We search for the biaxial strain in the (001) plane that sets the mean nearest-neighbour distance of SiO2 (C2/c) to 1.621 Å within 0.001 Å. Each run uses MACE-MPA-0 in MACE 0.3.16. Calculations are available only at -4.5, -3, -1.5 and 0 %.

At 0 %, the first calculation yields 1.626 Å.
The result to date is too high. The next step follows from the fact that stretching a crystal usually moves its atoms apart. Setting -3 % gives 1.616 Å.
A linear estimate places the target near -1.5 %. The closest available setting is -1.5 %. The run gives 1.621 Å.
The target, 1.621 Å, is thus met within the tolerance. In total the search took three runs.

All runs are listed below in the order in which they were made.

```
strain (%)  mean nearest-neighbour distance (Å)
0                                         1.626
-3                                        1.616
-1.5                                      1.621
```